The question was which of 9 films with (100) faces had a surface energy of 1.40 J/m², within 0.04 J/m². I calculated the surface energy for one candidate at a time with PET-OMat-S+D3(BJ) in UPET.

The table below lists the mean nearest-neighbour distance of each candidate, taken from earlier calculations.

| candidate | crystal structure | film | mean nearest-neighbour distance (Å) |
|---|---|---|---|
| ZnHg4Te5(100) | Imm2 | 9.0 Å | 2.7210 |
| In2PN(100) | Pmn2_1 | 7.6 Å | 2.2322 |
| Si2CN4(100) | Aea2 | 5.5 Å | 1.4673 |
| K2NiAs2(100) | Cmcm | 9.6 Å | 2.7207 |
| ZrGeO4(100) | C2/m | 11.2 Å | 1.8698 |
| SnO2(100) | rutile | 4.8 Å | 2.0328 |
| Na3VO4(100) | I-42m | 5.0 Å | 1.8997 |
| AlInP2(100) | P-4m2 | 10.0 Å | 2.4199 |
| Sr2TiSnO6(100) | I4/m | 11.2 Å | 2.0593 |

Earlier results for films with (100) faces showed that those with a larger mean nearest-neighbour distance mostly had a lower surface energy, so I used that to guide the choice.

My first pick was K2NiAs2(100), with a result of 0.48 J/m².

The result fell short, so the next pick was ZrGeO4(100), which has a smaller mean nearest-neighbour distance (1.8698 Å). That gave 0.73 J/m².

Too low, so I moved to a smaller mean nearest-neighbour distance and tried Si2CN4(100), whose mean nearest-neighbour distance is 1.4673 Å. The result was 1.42 J/m².

The result was within the tolerance, so the search among the crystals ended here after three runs.